## Locating the biaxial strain in the (001) plane that gives Mg3ZnO4 (Cmmm) a chosen mean nearest-neighbour distance

Calculations with PBE, run in the unnamed plane-wave code, are used to find the biaxial strain in the (001) plane at which Mg3ZnO4 (Cmmm) has a mean nearest-neighbour distance of 2.1465 Å to within 0.0020 Å. Runs can be performed only at -1.2, 0, +1.2 and +2.4 %.

First run: 2.1242 Å at 0 %. Because stretching a crystal usually moves its atoms apart, a value that is too low points towards +1.2 %. That setting yields 2.1357 Å. By a linear estimate the target lies at about +2.3 %. The nearest setting is +2.4 %, and it returns 2.1461 Å. This is within the tolerance, so the search ends.